### Finding a crystal with a set band gap among crystals of four elements

This search covers 13 crystals of four elements and looks for a band gap of 2.75 eV within 0.10 eV, using r2SCAN+rVV10 as implemented in VASP for one candidate after another. The atomic positions and cell shapes used here were obtained earlier with PBEsol. For every candidate we already know the mean atomic mass. It is listed below.

| candidate | structure | mean atomic mass (u) |
|---|---|---|
| IrRuSiGe | Pmn2_1 | 99 |
| ZrHfTi2O8 | C222 | 41 |
| AlIn2Sb2P | Imm2 | 89 |
| CoNi2PtSi4 | P2_1/m | 60 |
| Al5SbAs2P2 | I-4m2 | 47 |
| Co2Pt2SiGe3 | Pm | 94 |
| Ca4SbPO | I4mm | 47 |
| Ba2CeCrS6 | P4/mmm | 66 |
| ZrHfSiO6 | P2 | 44 |
| Sc2CuAgCl8 | P-4 | 45 |
| Ti5W3Si6Ge2 | Pmm2 | 69 |
| GaIn4Sb3P2 | Cm | 96 |
| GaIn2SbP2 | P3m1 | 81 |

A useful guide for crystals of four elements: in earlier results, a higher mean atomic mass mostly came with a smaller band gap. We choose candidates with this in mind.

We begin with AlIn2Sb2P and obtain 0.47 eV. Below target, so we go to CoNi2PtSi4, whose mean atomic mass is lower at 60 u. Result: 0.00 eV. With CoNi2PtSi4 we went further from the target instead of closer. The mean atomic mass clearly does not decide everything, but we continue. Since we fell short, we look for a lower mean atomic mass. ZrHfTi2O8, at 41 u, gives 2.68 eV. The result lies within the tolerance, so this crystal is the one we wanted.